We have 8 crystals of space group P4/nmm that contain tellurium and want one whose shear modulus is 30.4 GPa, plus or minus 0.9 GPa. One candidate at a time, we calculate it with PBEsol in the unnamed plane-wave code. From earlier calculations, we already know the formation energy of each candidate:

\begin{tabular}{lr}
\hline
candidate & formation energy (eV/atom) \\
\hline
ThInTe & -0.814 \\
ThBiTe & -0.937 \\
BaCuTe2 & -0.924 \\
KAgTe & -0.593 \\
Na2Ag2TeSe & -0.550 \\
NaAgTe & -0.520 \\
La2SbTe3 & -1.357 \\
ThSbTe & -1.066 \\
\hline
\end{tabular}

So for crystals of space group P4/nmm that contain tellurium, the earlier results suggest a rule: when the formation energy is higher, the shear modulus is mostly lower. We use that to pick candidates.

The first candidate is NaAgTe, which gives 13.0 GPa.

Since that's too low, we look for a lower formation energy. For ThBiTe the formation energy is -0.937 eV/atom, and the result is 30.4 GPa.

That is within the tolerance, so this crystal is the one we were looking for, found after two runs.